The task is to find the biaxial strain in the (11-20) plane that gives GaAlP2 (R3m) a minimum direct gap of 1.79 eV, to within 0.01 eV. The runs use PBEsol in VASP 6.6.1. Calculations are available only at the following settings: -2.25, -1.5, -0.75 and 0 %.

A first calculation at -2.25 % yields 1.65 eV. The opening run took the outermost setting and fell short of the target. This leaves a single direction open. Moving to -1.5 % gives 1.72 eV. The last two runs, joined by a straight line, point to about -0.75 %. The run at -0.75 %, the nearest setting, gives 1.77 eV. The last step did not go far enough. At 0 % the result is 1.80 eV. That falls within the tolerance, which ends the search. It took four runs in total.

The following table summarises each of these runs in the order in which they were made.

| strain (%) | minimum direct gap (eV) |
|---|---|
| -2.25 | 1.65 |
| -1.5 | 1.72 |
| -0.75 | 1.77 |
| 0 | 1.80 |